**Screening crystals of space group P4/mmm for a given formation energy**

This section asks which of 13 crystals of space group P4/mmm reaches a formation energy of −1.6567 eV/atom, to within 0.1000 eV/atom. Candidates are calculated one by one with SevenNet-0 in SevenNet. For each candidate, the mean nearest-neighbour distance is available from earlier calculations. The table that follows gives these values.

| candidate | mean nearest-neighbour distance (Å) |
|---|---|
| Sr2NbBiO6 | 2.24 |
| Sr2TiNbO6 | 2.17 |
| Na2TaNbO6 | 2.16 |
| KSrHf2O6 | 2.25 |
| Mn2FeCo9 | 2.46 |
| Al2CoIr | 2.52 |
| HfVGe2 | 2.62 |
| Ba3HfSn2O9 | 2.27 |
| BaSrPb2O6 | 2.33 |
| BaHf2PbO6 | 2.26 |
| Zr2Hf2O | 2.44 |
| TiZnBi2O6 | 2.09 |
| La6InHgC2 | 2.83 |

Earlier results for crystals of space group P4/mmm show that those with a larger mean nearest-neighbour distance mostly have a higher formation energy. This guides the choice of candidates. BaHf2PbO6 is calculated first. The result is −2.9976 eV/atom. Since the result is too low, Al2CoIr is chosen next for its larger mean nearest-neighbour distance of 2.52 Å. It yields −0.7956 eV/atom. A straight line through the last two results puts the target at a mean nearest-neighbour distance of about 2.42 Å. Of the crystals left, Zr2Hf2O comes nearest (2.44 Å) and gives −1.0397 eV/atom. Since the result lies above the target, a crystal with a smaller mean nearest-neighbour distance is taken next: BaSrPb2O6, at 2.33 Å, which gives −1.6860 eV/atom. This value is within the tolerance. The search thus ends after four runs with this crystal.